At which pressure does the lattice parameter a of KLiTe2 (P6_3/mmc) reach 4.4274 Å, within 0.0200 Å? This is answered by calculations with PBEsol in VASP. Within this protocol, a run can be made at each of 0, 1.5, 3 and 6 GPa, and at no setting outside this list.

The first run, at 0 GPa, gives 4.8853 Å. The present result is too high, and pressure usually shortens the lattice parameters. This points to 1.5 GPa as the next setting. There the value comes out at 4.7585 Å. The last two runs, joined by a straight line, point to roughly 5.4 GPa. The closest setting that can be used is 6 GPa, and it yields 4.4295 Å. The result lies close enough to the target of 4.4274 Å, and the search stops after three runs.